Which of 12 crystals of the WC type has a basal-plane thermal expansion coefficient at 300 K of 12 ×10⁻⁶/K, within 1 ×10⁻⁶/K? To answer this, I calculated the basal-plane thermal expansion coefficient at 300 K of one candidate after another with PET-OMAD-S in UPET.

Earlier calculations provide the Debye temperature for each candidate, as listed in the following table.

| candidate | elastic Debye temperature (K) |
|---|---|
| YTe | 277.2 |
| VN | 1019.9 |
| LiMg | 375.6 |
| MgPt | 203.8 |
| NbN | 710.8 |
| TiS | 658.2 |
| WN | 419.3 |
| LiIr | 315.4 |
| WP | 431.6 |
| MoC | 746.9 |
| TaN | 543.4 |
| TiSe | 479.5 |

For crystals of the WC type, earlier calculations show that the basal-plane thermal expansion coefficient at 300 K mostly falls as the Debye temperature rises: a higher Debye temperature usually comes with a smaller basal-plane thermal expansion coefficient at 300 K. This guided my choice.

For the first candidate, LiIr, the calculation gives 6 ×10⁻⁶/K. Since the result falls short of the target, the next candidate has a lower Debye temperature. I took MgPt (203.8 K) and obtained 12 ×10⁻⁶/K. The search therefore ends here, with this crystal as the one sought.